SiGe2Sn3 (Cm): finding the strain along [100] under uniaxial stress that gives the wanted mean nearest-neighbour distance

For SiGe2Sn3 (Cm), which strain along [100] under uniaxial stress gives a mean nearest-neighbour distance of 2.5237 Å? A result within 0.0005 Å counts. We find out with GFN1-xTB in tblite 0.8.0. The calculations can be done at -3.6, -2.4, -1.2 and 0 %. No other settings are available.

The first run, at 0 %, gives 2.5271 Å.

The last value was too high. Since stretching a crystal usually moves its atoms apart, the right move is toward -2.4 %. The result there is 2.5202 Å.

From the last two runs, a linear estimate puts the target at about -1.2 %. We take -1.2 %, the closest available. It gives 2.5236 Å.

That is within the tolerance, so the search stops here.

The following table sums up the runs. Rows follow the order in which they were made.

```json
[
  {"strain (%)": 0, "mean nearest-neighbour distance (Å)": 2.5271},
  {"strain (%)": -2.4, "mean nearest-neighbour distance (Å)": 2.5202},
  {"strain (%)": -1.2, "mean nearest-neighbour distance (Å)": 2.5236}
]
```